The task is to find, among 11 crystals of space group Cmmm, a crystal whose degree of spin polarisation near the Fermi level is 67.47 % to within 2.00 %. I run r2SCAN calculations in the unnamed plane-wave code for one candidate after another. The crystal structures used here had already been relaxed with PBEsol. For every candidate I already know the mean atomic mass, as the following table shows.

```
candidate  mean atomic mass (u)
TaRuO4                     57.7
NbVO4                      34.6
Fe5Ni                      56.3
MnCuF4                     32.4
VMnO4                      28.3
FeNi2Pt                    92.1
Ni3Pd                      70.6
CoNi2Pt                    92.8
VSbO4                      39.4
Al5Co2Pt3                  83.8
TaVO4                      49.3
```

For crystals of space group Cmmm, earlier results suggest that the degree of spin polarisation near the Fermi level is mostly lower where the mean atomic mass is higher. I let this guide the search.

For VMnO4, the first crystal I calculate, the result is 98.36 %. Too high, so the next candidate should have a higher mean atomic mass. I pick TaRuO4, with 57.7 u, which gives 79.56 %. A linear estimate based on the last two results points to a mean atomic mass of about 76.6 u. With 70.6 u, Ni3Pd is the closest candidate left. It gives 68.38 %. That matches the target of 67.47 %, and I stop after three runs.